Finding the biaxial strain in the (010) plane that gives Zr2HfTa3N6 (Pmm2) a target in-plane stress

We look for the biaxial strain in the (010) plane at which Zr2HfTa3N6 (Pmm2) has an in-plane stress of -5.061 GPa, within 0.500 GPa, using PET-MAD-S 1.6 calculations in UPET. Calculations are available only at the following settings: -1, -0.5, +0.5 and +1 %.

A first calculation at +1 % yields 5.421 GPa. So far the result is too high. It is known that more stretching needs more tensile stress. The search therefore continues with -0.5 % and obtains -2.514 GPa.

From the last two runs, a linear estimate gives about -0.98 %. The closest available setting, -1 %, yields -5.327 GPa. The result is close enough to the target of -5.061 GPa, and the search stops here.

For reference, the runs are repeated below in the sequence in which they were performed.

```
strain (%)	in-plane stress (GPa)
1	5.421
-0.5	-2.514
-1	-5.327
```